Goal: the strain along a shortest lattice vector under uniaxial stress at which the density of states near the Fermi level of NbW2SeS5 (single layer) reaches 0.329 states/eV per atom, within 0.004 states/eV per atom. Calculations use PBE in GPAW. The choice is limited to -3, -1.5, 0, +1.5 and +3 %. Runs at other settings are not possible.

At -1.5 %, the first calculation gives 0.387 states/eV per atom.

Above target. With one point the trend is unknown, so 0 % is tried next. Result: 0.356 states/eV per atom.

Drawing a straight line through the two latest runs points to about +1.3 %. So the next run is at +1.5 %, which gives 0.337 states/eV per atom.

Right direction, too short a step. Next: +3 %. Result: 0.327 states/eV per atom.

+3 % gives 0.327 states/eV per atom, which meets the target. Four runs were needed.

Exactly 0.329 states/eV per atom corresponds to about +2.70 %, interpolated between runs.